Finding the biaxial strain in the (001) plane that gives TiSi (Cmmm) a chosen volume per atom

The aim is to find the biaxial strain in the (001) plane at which TiSi (Cmmm) has a volume per atom of 14.012 Å³, within 0.040 Å³. Method: LDA in VASP. The search is limited to -1.5, 0, +1.5 and +3 %, as runs at other settings are not possible.

The first run, at 0 %, gives 13.802 Å³. So far the result is too low. Because stretching a crystal usually gives it more volume, the search moves to +3 %, which gives 14.276 Å³. A linear estimate from the last two runs puts the target near +1.3 %. The closest setting, +1.5 %, gives 14.033 Å³. Close enough to the target. Search finished after three runs.